BLYP calculations in SIESTA, one candidate at a time, seek a net spin moment per atom of 2.098 μB (within 0.050 μB) among 8 films that contain manganese. Structures had been relaxed with PBEsol before these calculations. For each candidate, the density of states near the Fermi level from earlier calculations is as follows.

```
candidate       crystal structure    film  DOS within 0.2 eV of the Fermi level (states/eV per atom)
MnFe6(100)                   C2/m  13.1 Å                                                        1.1
MnTe2(001)                   Pa-3   6.3 Å                                                        0.5
MnFe3NiPt(110)               P4mm   5.4 Å                                                        1.2
MnSi(001)                   P2_13   6.7 Å                                                        0.6
MnCoSi(100)                  Pnma   5.6 Å                                                        0.7
Mn2CoNi(110)               P4/mmm   4.0 Å                                                        1.3
MnCoNiPd(110)                Pmm2   8.5 Å                                                        0.9
V2MnFe(110)                P4/mmm   8.0 Å                                                        0.9
```

The choice is guided by earlier results for films that contain manganese: where the density of states near the Fermi level is higher, the net spin moment per atom is mostly larger as well. MnCoSi(100) comes first and gives 1.298 μB. Too low. Next is MnFe6(100), whose density of states near the Fermi level is higher at 1.1 states/eV per atom, giving 2.092 μB. With the result inside the tolerance of the target, this crystal is the one sought. The search took two runs.